Screening crystals that contain zinc for a target transverse speed of sound

This page tracks a search through 11 crystals that contain zinc for a transverse speed of sound of 2.61 km/s within 0.07 km/s, with each candidate calculated separately in UPET at the PET-OMAD-S level. Below is the volume per atom of every candidate as obtained in earlier calculations.

\begin{tabular}{lrr}
\hline
candidate & structure & volume per atom (Å³) \\
\hline
ZnIn & C2/m & 20.29 \\
Zn3CdP8 & C222 & 18.90 \\
ZnTe & wurtzite & 28.02 \\
Zn2Cd4Te4SeS & C2 & 29.33 \\
Mg2ZnGe3S6 & P2/m & 17.96 \\
Ti6ZnSn & P-6m2 & 16.56 \\
Y2ZnSe4 & spinel & 26.12 \\
ZnPb4TeSe4 & P3m1 & 28.94 \\
Li4Mg3ZnAs4 & P-43m & 18.80 \\
CaZnW2O8 & P2 & 11.94 \\
ZnCdTe2 & P3m1 & 31.07 \\
\hline
\end{tabular}

To pick candidates, we rely on what earlier results for crystals that contain zinc show: those with a larger volume per atom mostly have a lower transverse speed of sound.

Starting with ZnIn, the transverse speed of sound is 1.38 km/s.

Because the result is too low, we choose Ti6ZnSn next, whose volume per atom of 16.56 Å³ is smaller. Its value is 3.31 km/s.

Fitting a straight line through the two most recent results gives a volume per atom of about 17.91 Å³, and the nearest remaining candidate, Mg2ZnGe3S6 at 17.96 Å³, yields 3.29 km/s.

Because the result is too high, we choose Zn3CdP8 next, whose volume per atom of 18.90 Å³ is larger. Its value is 2.85 km/s.

The search is closed without a match. In the course of four runs, the computed results and the search rule together indicated that the crystal we want should have a volume per atom between 18.90 Å³ and 20.29 Å³, yet none of the candidates still left to try has a volume per atom in that span. The closest we came was with Zn3CdP8, at 2.85 km/s.